Finding the pressure that gives Al4Ni2W3 (C222) the lattice parameter a we want

Our goal here is a lattice parameter a of 4.6464 Å for Al4Ni2W3 (C222), within 0.0030 Å. We vary the pressure and calculate each setting with PBEsol in VASP. We can only run calculations at 0, 2.5, 5 and 7.5 GPa, so those are the settings we have to work with.

Running first at 5 GPa, we get 4.6677 Å. Right now we are too high. Here the physics helps: pressure usually shortens the lattice parameters. That points us to 7.5 GPa, which gives 4.6468 Å. We are within the tolerance now, so we can stop. In total it takes two runs.